## Crystals of space group C2/m screened by effective hole mass

The search covers 10 crystals of space group C2/m. Goal: an effective hole mass of 3.97 mₑ, within 0.09 mₑ. Each candidate is run separately with mBJ in VASP. Before these calculations, all structures had been relaxed with PBEsol. Below, the band gap of each candidate, taken from earlier calculations.

| candidate | band gap (eV) |
|---|---|
| NaCrO2 | 3.6 |
| Mn2SeS | 1.2 |
| Li2InBiS4 | 2.2 |
| HfGe3O8 | 3.8 |
| SnSiO4 | 3.9 |
| Ge3SnO8 | 3.1 |
| TiGe3O8 | 3.2 |
| Si3SnO8 | 5.0 |
| SiSn3O8 | 2.8 |
| Al2O3 | 6.5 |

Among crystals of space group C2/m, those with a larger band gap mostly have a larger effective hole mass, according to earlier results. The choice follows that.

To begin, SiSn3O8 was calculated. It gives 1.95 mₑ. To bring the value up, the next candidate has a larger band gap: Si3SnO8 (5.0 eV). It returns 1.58 mₑ. The result for Si3SnO8 moved away from the target, against the rule of thumb. Band gap is not all that counts. To bring the value up, the next candidate has a larger band gap: Al2O3 (6.5 eV). It returns 4.03 mₑ. Done in three runs: this crystal is the one that was looked for.